**Search among crystals of space group I4mm for a target maximum zone-centre phonon frequency without LO shift**

The aim is to find, among 11 crystals of space group I4mm, one with a maximum zone-centre phonon frequency without LO shift of 376.0 cm⁻¹, within 20.0 cm⁻¹. Candidates are calculated one after the other with r2SCAN in VASP 6.6.1.

Each candidate has a mean nearest-neighbour distance from earlier calculations. These are listed below.

| candidate | mean nearest-neighbour distance (Å) |
|---|---|
| SrLaAlO4 | 2.09 |
| LaAlPbO4 | 2.10 |
| YScInN3 | 2.27 |
| Ti3TaGe2 | 2.63 |
| BaPtSi3 | 2.65 |
| BaLaAlO4 | 2.13 |
| In4BiSb3 | 3.00 |
| Ca4BiAs | 3.10 |
| ZrTi3Ge2 | 2.70 |
| CaLaAlO4 | 2.06 |
| LaIrSi3 | 2.54 |

Previous results on crystals of space group I4mm indicate that the maximum zone-centre phonon frequency without LO shift is mostly lower when the mean nearest-neighbour distance is larger. This trend directs the search.

The calculation for YScInN3 comes first and yields 590.8 cm⁻¹. This is too high, so the next candidate has a larger mean nearest-neighbour distance: ZrTi3Ge2, with 2.70 Å. It gives 325.4 cm⁻¹. A straight line through the last two results puts the target at a mean nearest-neighbour distance of about 2.62 Å. Of the remaining candidates, Ti3TaGe2 comes nearest (2.63 Å) and gives 372.9 cm⁻¹. This matches 376.0 cm⁻¹ within the tolerance. The search ends here.